To find the pressure at which Cu (P6_3/mmc) attains a shortest interatomic distance of 2.523 Å, within 0.001 Å, we performed a series of PBEsol calculations with the unnamed code. Since runs are possible only at -2, -1, 0, 0.3, 0.7, 1.5, 3, 5, 7.5 and 10 GPa, the answer is restricted to these values.

An initial calculation at 0 GPa yields 2.515 Å.

It is known that pressure usually brings the atoms closer together. As the current result was too low, this pointed to −1 GPa as the next setting, and the run there gave 2.520 Å.

A straight line through the last two results reaches the target at about −1.60 GPa. The nearest available setting is −2 GPa, which gives 2.525 Å.

The search closed without success. Of the two adjacent settings −2 GPa and −1 GPa, whose results enclose the target of 2.523 Å, −2 GPa comes nearer with 2.525 Å, but still lies outside the tolerance, as does the other. Interpolating linearly between them gives about −1.60 GPa for the target.